### Finding the right share of Si replaced by Sn for the Young's modulus of Si (diamond)

Which share of Si replaced by Sn puts the Young's modulus of Si (diamond) at 92.7 GPa, allowing 5.0 GPa either way? Runs with PBEsol in the unnamed plane-wave code provide the answer. The calculations could be run only at 0, 37.5, 62.5, 75 and 100 %.

The search begins at 75 %, which gives 68.7 GPa. That is too low. A single run does not show which way to go, so a second run follows at 62.5 %. It gives 80.9 GPa. The step helped, but it fell short. We go further, to 37.5 %. There the value is 104.1 GPa. The search ends without a match. Settings 37.5 % and 62.5 % are neighbours, and the target of 92.7 GPa lies between their results. Neither result is within the tolerance, though. The closer of the two is 37.5 %, at 104.1 GPa. A straight line between them would reach the target at about 50 %.